### Si5Sn (P3m1): adjusting biaxial strain in the (0001) plane to reach a target in-plane stress

The aim is to find the biaxial strain in the (0001) plane at which Si5Sn (P3m1) has an in-plane stress of -1.19 GPa, to within 0.20 GPa. The runs use GFN1-xTB in tblite 0.8.0. The settings available for the runs are -1, -0.5, +0.5 and +1 %, and no others.

We start at +0.5 % and get 0.73 GPa. The current value is too high. From physics, more stretching needs more tensile stress. That points us to -0.5 %, and the run gives -0.78 GPa. A straight line through the last two runs reaches the target at about -0.77 %. The nearest available setting is -1 %, which gives -1.57 GPa. No setting meets the tolerance. The target -1.19 GPa falls between -1 % and -0.5 %, two neighbouring settings, and the closer of the two is -1 % at -1.57 GPa. Interpolating linearly between them gives about -0.76 %.

The table below lists all runs described above, in the order in which they were made.

| strain (%) | in-plane stress (GPa) |
|---|---|
| 0.5 | 0.73 |
| -0.5 | -0.78 |
| -1 | -1.57 |